The target is a surface energy of 2.70 J/m², within 0.09 J/m², among 12 films that contain magnesium. Calculations with MACE-MPA-0+D3(BJ) in MACE were done for one candidate at a time. Values of the mean nearest-neighbour distance from earlier calculations are available for all the candidates and are listed in the table.

```
candidate           crystal structure    film  mean nearest-neighbour distance (Å)
MgZn3O4(11-20)                   P3m1   8.1 Å                               1.9435
MgTiO3(11-20)                     R3c  10.1 Å                               1.8861
MgCdSeS(11-20)                   P3m1   4.2 Å                               2.4392
YbMg2Sb2(0001)                  P-3m1  14.8 Å                               2.8624
MgCd4Te2Se3(11-20)                R3m   8.8 Å                               2.6456
Mg4SiGe(101)                   P4/mmm   7.2 Å                               2.6745
CaMgO4(001)                    P2_1/c   7.8 Å                               1.7377
Mg4ZnO5(110)                   I4/mmm   4.2 Å                               2.1119
MgZnCdTe3(10-10)               P6_3mc   3.9 Å                               2.6861
MgPbO3(11-20)                     R3c  10.8 Å                               2.0658
MgSiN2(110)                     I-42d   8.1 Å                               1.7912
Mg5CdO6(100)                     C2/m   4.6 Å                               2.0773
```

Among films that contain magnesium, previous results show that the surface energy is mostly lower where the mean nearest-neighbour distance is larger, so the choice was guided by the mean nearest-neighbour distance. I began with MgZnCdTe3(10-10), which gives 0.33 J/m². The value is below the target, so the next candidate has a smaller mean nearest-neighbour distance. This is MgSiN2(110) (1.7912 Å), which gives 2.75 J/m². This lies close enough to the target of 2.70 J/m², so the search ended with this crystal after two runs.